We look for a band gap of 3.6 eV, within 0.1 eV, among 13 crystals of space group P3m1 that contain sulfur. One crystal is calculated at a time. The method is GLLB-SC, and the program is GPAW. The input structures had been relaxed with PBE. The mean atomic mass is already known for each candidate. It is listed below.

```
candidate  mean atomic mass (u)
MgZn2SeS2                 49.69
ZnCd2S3                   64.40
CaBe2CS                   20.43
MgHg2SeS2                 94.76
ZnBeS2                    34.63
Zn8SeS7                   51.65
MgCd2SeS2                 65.37
Ge3TeSeS                  76.09
MgZn2CdS4                 49.46
Mg3HgS4                   50.22
Zn2TeS                    72.60
Ca3Se2S                   51.71
Zn2CdHgS4                 71.50
```

Earlier results for crystals of space group P3m1 that contain sulfur show a trend. Those with a higher mean atomic mass mostly have a smaller band gap. This trend guides the choice of candidates. Candidate one is MgHg2SeS2. Its calculated band gap is 0.8 eV. The value is too low. The next crystal, Ca3Se2S, has a lower mean atomic mass of 51.71 u. The result is 4.1 eV. The linear estimate for the mean atomic mass is about 58.23 u. Of the remaining crystals, ZnCd2S3 is closest, at 64.40 u. The value is 2.4 eV. Result: none found. The mean atomic mass sought lies between 51.71 u and 64.40 u, judging by the search rule and the data gathered. Every candidate inside that window has already been tried. The best result belongs to Ca3Se2S, at 4.1 eV.